**Adjusting the biaxial strain in the (0001) plane to set the mean nearest-neighbour distance of AlN (wurtzite)**

The question here is which biaxial strain in the (0001) plane brings the mean nearest-neighbour distance of AlN (wurtzite) to 1.883 Å within 0.001 Å, and we address it with PBEsol in VASP. Runs were possible at -2.25, -1.5, -0.75 and 0 % and at no other settings, which limits the question to these points.

A first calculation at 0 % gives 1.891 Å.

The value so far was too high. Because stretching a crystal usually moves its atoms apart, the next run used -0.75 %, which gave 1.883 Å. This meets the target of 1.883 Å within the tolerance, and the search stops.